### Zn2CuAu (Heusler): adjusting the strain along [111] under uniaxial stress to obtain a set uniaxial stress

For Zn2CuAu (Heusler), the strain along [111] under uniaxial stress was varied to bring the uniaxial stress to 1.256 GPa, within 0.300 GPa. Each run was a PBE calculation in SIESTA. The only settings at which runs could be carried out were -2, -1, +1 and +2 %.

At +2 %, the first calculation gave 2.326 GPa. At this point the value was too high. From physics, more stretching needs more tensile stress. Following this, +1 % was run next and gave 1.060 GPa. This result was close enough to the target of 1.256 GPa, and the search was stopped after two runs.